# Density of Zn2SiGeN4 (P2_1) as a function of strain along [100] under uniaxial stress

I ran MACE-MPA-0 in MACE 0.3.16 to find the strain along [100] under uniaxial stress at which Zn2SiGeN4 (P2_1) reaches a density of 5.368 g/cm³. The tolerance was 0.004 g/cm³. The settings available to me are -3, -2, -1 and 0 %, and nothing in between.

Starting at 0 %, I got 5.315 g/cm³. The current value is too low. The relevant fact here is that stretching a crystal usually lowers its density. Following it, the next setting is −1 %. That run gives 5.342 g/cm³. A straight line through the last two runs reaches the target at about −2.0 %. The nearest available setting is −2 %, which gives 5.369 g/cm³. This is close enough to 5.368 g/cm³. The search ends after three runs.